**Search over strain along [0001] under uniaxial stress for a target volume per atom of SiC (wurtzite)**

The aim was to find the strain along [0001] under uniaxial stress at which the volume per atom of SiC (wurtzite) reached 10.28 Å³, within 0.02 Å³. This was answered with LDA calculations in CP2K. Runs were possible only at the following settings: -2.4, -1.2, 0, +1.2 and +2.4 %.

The search began at 0 %, which gave 10.08 Å³.

The result up to this point was too low, and stretching a crystal usually gives it more volume. The search therefore went on with +1.2 %, which gave 10.19 Å³.

A linear estimate from the last two runs put the target at about +2.2 %. The run was made at +2.4 %, the nearest available, and gave 10.29 Å³.

This was within the tolerance, and the search ended after three runs.